## Choosing the biaxial strain in the (10-10) plane at which Si2SnC3 (P3m1) attains a required minimum direct gap

At which biaxial strain in the (10-10) plane does the minimum direct gap of Si2SnC3 (P3m1) reach 2.48 eV, to within 0.03 eV? Calculations with PBE in VASP are used to find out. A run may be requested at -1.2, 0, +1.2 and +2.4 %, but not at any other setting.

At 0 %, the starting point, the result is 2.39 eV.

The value is too low. A single run cannot tell us in which direction to move, so we try −1.2 % next, which gives 2.50 eV. Since this is close enough to 2.48 eV, the search ends at this point.